Among 10 crystals of space group I-4, the aim is to find one whose formation energy is -3.3375 eV/atom, within 0.1000 eV/atom. Each candidate is calculated in turn with SevenNet-l3i5 using SevenNet.

The following values of volume per atom come from earlier calculations on the candidates.

```
candidate   volume per atom (Å³)
LiScZrHfO6                12.652
ZrHf2TiSe8                23.872
CdHg4Te4Se                35.634
AlAu2BSe4                 22.402
In2CdSe4                  30.465
LaScAlBiO6                12.191
ZnHg4Te4Se                34.099
LiYZrHfO6                 13.164
LaYScAlO6                 11.871
LiLaZrHfO6                13.568
```

For crystals of space group I-4, earlier results suggest that the formation energy is mostly higher where the volume per atom is larger. The choice of candidates follows this trend.

1. The search starts with In2CdSe4, whose formation energy comes out as -0.5867 eV/atom.
2. To bring the value down, a crystal with a smaller volume per atom is chosen: LaScAlBiO6, at 12.191 Å³. It gives -2.7679 eV/atom.
3. Since the value is too high, the search turns to a smaller volume per atom, choosing LaYScAlO6 (11.871 Å³). It gives -3.3433 eV/atom.

This is the crystal the search was looking for, found after three runs.